**Controlling the minimum direct gap of Cd2HgTe3 (C222) with the biaxial strain in the (001) plane: a worked exercise**

The task is to find the biaxial strain in the (001) plane that brings the minimum direct gap of Cd2HgTe3 (C222) to 0.34 eV, within 0.01 eV. Each run is a calculation with r2SCAN+rVV10 in VASP 6.6.1. The crystal structures were relaxed beforehand with PBE. Only the settings 0, +1, +2 and +3 % are available for the calculations.

A first calculation at 0 % yields 0.43 eV. The first setting lies at the end of the range. Its value is too high. So the search continues on the one side that is left, with +1 %. This gives 0.36 eV.

The direction is correct. The step was too small, so we try +2 %. This gives 0.30 eV. We cannot hit 0.34 eV with any available setting. The two neighbours +1 % and +2 % bracket it, but both fall outside the tolerance. The closer one is +1 %, which gives 0.36 eV. By linear interpolation, the target corresponds to about +1.3 %.